The pressure is sought at which LiHfTiBiO6 (F-43m) has a band gap of 1.28 eV, with a tolerance of 0.01 eV. Calculations with LDA in GPAW 26.7.0 decide the question. The atomic positions and cell shapes come from an earlier relaxation with r2SCAN. Calculations are available only at the following settings: 0, 3, 6, 9 and 12 GPa.

At 0 GPa the calculation yields 1.23 eV.

With 6 GPa, the next run gives 1.32 eV. This setting was chosen because the first run, made at the outermost available setting, gave a value below the target, which leaves settings on one side only.

The linear estimate based on the last two runs is 3.3 GPa. At 3 GPa, the nearest setting available, the result is 1.28 eV.

The deviation from 1.28 eV is within the tolerance. The search is complete after three runs.

Every run from the preceding description appears in the table below, in sequence.

```
pressure (GPa),band gap (eV)
0,1.23
6,1.32
3,1.28
```